**The biaxial strain in the (0001) plane that gives MoSeS (P-6m2) a chosen maximum zone-centre phonon frequency without LO shift**

The task is to find a biaxial strain in the (0001) plane for MoSeS (P-6m2). At that biaxial strain in the (0001) plane, the maximum zone-centre phonon frequency without LO shift should be 464.7 cm⁻¹, within 1.0 cm⁻¹. Calculations with PBE+D3(BJ) in VASP 6.6.1 answer this. The settings at which a calculation may be performed are restricted to -2, -1, 0, +1 and +2 %.

A first calculation at +2 % gives 444.7 cm⁻¹. The first value was too low. It came from a setting at the end of the range. Every other setting lies on the same side. We try +1 % and get 450.2 cm⁻¹.

A linear estimate puts the target near -1.6 %. The nearest setting available is -2 %. There the result is 464.9 cm⁻¹. This result is within the tolerance. In total the search used three runs.

The table below lists every run. The runs appear in the order in which they were made.

```
strain (%)  max. phonon at Γ, no LO shift (cm⁻¹)
2                                          444.7
1                                          450.2
-2                                         464.9
```